Which of 11 crystals of three elements reaches a maximum zone-centre phonon frequency without LO shift of 760.0 cm⁻¹, within 30.0 cm⁻¹? To answer this, I computed the maximum zone-centre phonon frequency without LO shift of one candidate at a time with PET-OMat-S in UPET. The volume per atom of every candidate is known from earlier calculations and is given in the following table.

| candidate | volume per atom (Å³) |
|---|---|
| HgPbSe2 (I4/mcm) | 26.236 |
| NiAuSn (I4/mmm) | 17.858 |
| Ta2ZnO6 (P4_2/mnm) | 11.865 |
| W3MoO12 (P4/mmm) | 14.240 |
| LaFe3Si2 (P6/mmm) | 14.808 |
| TiNbCu3 (I4mm) | 14.226 |
| VGe2Sn (P-4m2) | 26.464 |
| HfVO4 (P-42_1m) | 11.488 |
| TiMoH (Cm) | 11.488 |
| Mg2PCl (P-6m2) | 22.946 |
| In3CoCu (P3m1) | 18.682 |

Earlier results for crystals of three elements show that those with a larger volume per atom mostly have a lower maximum zone-centre phonon frequency without LO shift. I used this trend to guide the choice of candidates. The first candidate was TiNbCu3, for which I obtained a maximum zone-centre phonon frequency without LO shift of 243.5 cm⁻¹. The value falls short of the target. I therefore chose a candidate with a smaller volume per atom, namely HfVO4 (11.488 Å³), and obtained 775.7 cm⁻¹. This agrees with 760.0 cm⁻¹ within the tolerance, so no further candidates needed to be examined.